Among 14 crystals that contain tantalum, one with a formation energy within 0.0400 eV/atom of -0.4208 eV/atom is sought. Calculations are performed with PBE+D3(BJ) in VASP 6.6.1 for a single candidate at a time. The following table gives the known mean atomic mass for every candidate.

```json
[
  {"candidate": "TaRhTe4", "structure": "Pmn2_1", "mean atomic mass (u)": 132.38},
  {"candidate": "TaBrN", "structure": "P3m1", "mean atomic mass (u)": 91.62},
  {"candidate": "TaTe2", "structure": "P6_3/mmc", "mean atomic mass (u)": 145.38},
  {"candidate": "TaNbSe2S2", "structure": "Cm", "mean atomic mass (u)": 82.65},
  {"candidate": "TaCl4", "structure": "C2/m", "mean atomic mass (u)": 64.55},
  {"candidate": "Ta2Re2Se3S5", "structure": "Pm", "mean atomic mass (u)": 94.29},
  {"candidate": "TaPtSe4", "structure": "P2/m", "mean atomic mass (u)": 115.32},
  {"candidate": "TaMo3S8", "structure": "P-6m2", "mean atomic mass (u)": 60.44},
  {"candidate": "Ta2SnSe6", "structure": "C2/m", "mean atomic mass (u)": 106.05},
  {"candidate": "Ta2Mo2Te3Se5", "structure": "P3m1", "mean atomic mass (u)": 110.95},
  {"candidate": "TaNbS4", "structure": "Cm", "mean atomic mass (u)": 67.02},
  {"candidate": "TaMo2SnSe3S5", "structure": "P3m1", "mean atomic mass (u)": 74.06},
  {"candidate": "Ca3TaPO7", "structure": "I4mm", "mean atomic mass (u)": 37.01},
  {"candidate": "Hf3Ta2Se4S6", "structure": "P3m1", "mean atomic mass (u)": 93.71}
]
```

Among crystals that contain tantalum, a higher mean atomic mass has in earlier results mostly gone with a higher formation energy, and the selection is guided accordingly. For TaNbS4, the first candidate, the formation energy comes out as -1.1688 eV/atom. This is too low, so a crystal with a higher mean atomic mass is taken next. The choice is Ta2SnSe6, with a mean atomic mass of 106.05 u, and it gives -0.6051 eV/atom. According to a linear estimate based on the last two results, the target corresponds to a mean atomic mass of about 118.81 u. TaPtSe4, at 115.32 u, is the closest candidate remaining and gives -0.4428 eV/atom. It is thus the crystal that was sought, and the search ends here.